To find the pressure at which the volume per atom of Ni2PdRuSi2Ge2 (Pm) comes to 13.301 Å³ (within 0.070 Å³), I ran PET-OMat-S calculations in UPET. Runs were only possible at 0, 5, 10 and 20 GPa, so the answer is limited to those points.

The first run, at 5 GPa, gives 13.521 Å³. The value so far is too high. Since pressure lowers the volume per atom, the next setting to try is 10 GPa, which gave 13.166 Å³. In the end no available setting works. The target, 13.301 Å³, lies between the results of the neighbouring settings 5 GPa and 10 GPa, and both fall outside the tolerance. 10 GPa is closest, at 13.166 Å³, and a straight-line estimate between the two puts the target near 8.1 GPa.